Setting the density of TaNbSe8 (P422) through the biaxial strain in the (001) plane

Take TaNbSe8 (P422). We change its biaxial strain in the (001) plane until the density is 6.363 g/cm³, within 0.010 g/cm³. The calculations are PBE, done in VASP. Nothing between the listed points is computed. The available settings are 0, +0.8, +1.6 and +2.4 %.

We start at 0 %. The result is 6.454 g/cm³. Right now we are too high. From physics, stretching a crystal usually lowers its density. So the next run should use +1.6 %. That run gives 6.273 g/cm³. Draw a straight line through the last two runs. It hits the target at about +0.80 %. The nearest setting we can use is +0.8 %, and it gives 6.363 g/cm³. That does it. At +0.8 % we get 6.363 g/cm³, which counts as 6.363 g/cm³. We needed three runs.